### Choosing among crystals that contain hafnium by maximum zone-centre phonon frequency without LO shift

The task is to find, among 8 crystals that contain hafnium, one with a maximum zone-centre phonon frequency without LO shift of 264.5 cm⁻¹ within 20.0 cm⁻¹. Candidates are calculated one after another using PET-MAD-S 1.6 in UPET 0.3.1. The following table gives the volume per atom for each candidate, as found in earlier calculations.

| candidate | volume per atom (Å³) |
|---|---|
| HfTiGe2 (Pmma) | 17.177 |
| Hf2Si3Ge5 (R3m) | 23.862 |
| ZrHfAl4C5 (R3m) | 11.924 |
| MgZr2Hf (Pmm2) | 22.462 |
| Hf2NbC2N (P3m1) | 11.851 |
| Hf2NbVSi4 (Pmmm) | 15.980 |
| Hf3S4 (C2/m) | 19.371 |
| HfWSi4 (C2/m) | 14.723 |

For crystals that contain hafnium, previous calculations suggest that as the volume per atom rises, the maximum zone-centre phonon frequency without LO shift tends to fall. We choose the next candidate on that basis. Our first candidate, Hf3S4, gives 371.0 cm⁻¹. Too high. A larger volume per atom should help, so MgZr2Hf is next, with a volume per atom of 22.462 Å³. It gives 251.1 cm⁻¹. As this falls within the tolerance, the search ends with this crystal, after two runs in total.